### Matching a wanted formation energy within crystals that contain magnesium

The search covers 12 crystals that contain magnesium. Target: a formation energy of −1.62 eV/atom, within 0.10 eV/atom. Each candidate is calculated in turn, with r2SCAN+D3(BJ) in VASP 6.6.1.

The volume per atom of every candidate is known from earlier calculations. It is listed below.

| candidate | volume per atom (Å³) |
|---|---|
| MgSnO2 (P4/nmm) | 14.3 |
| MgZrO3 (P4mm) | 13.9 |
| La3Mg (Cu3Au type) | 32.9 |
| MgAl2O4 (spinel) | 9.3 |
| MgGeO3 (R-3) | 9.6 |
| MgSn3O4 (P4mm) | 17.3 |
| Mg2ZnAs2 (P3m1) | 19.5 |
| MgTiO3 (P4mm) | 12.2 |
| MgI2 (CdI2 type) | 34.2 |
| CaMg2Cl6 (C2/m) | 23.7 |
| MgHfO3 (P4mm) | 13.4 |
| MgSe (rock salt) | 20.0 |

Earlier results cover crystals that contain magnesium. In these, the formation energy is mostly higher where the volume per atom is larger. The search uses this as a guide.

The first candidate is MgSe. Its formation energy comes out at −1.49 eV/atom.

That is too high. The next candidate has a smaller volume per atom: Mg2ZnAs2, at 19.5 Å³. It gives −0.61 eV/atom.

Against expectation, Mg2ZnAs2 moved the result away from the target. The volume per atom does not explain everything. With the result too high, MgTiO3 is selected for its smaller volume per atom (12.2 Å³). Its calculated value is −3.04 eV/atom.

A straight line through the last two results puts the target at a volume per atom of about 16.5 Å³. Of the remaining candidates, MgSn3O4 comes nearest, at 17.3 Å³. It gives −1.69 eV/atom.

This crystal meets the target of −1.62 eV/atom. The search stops.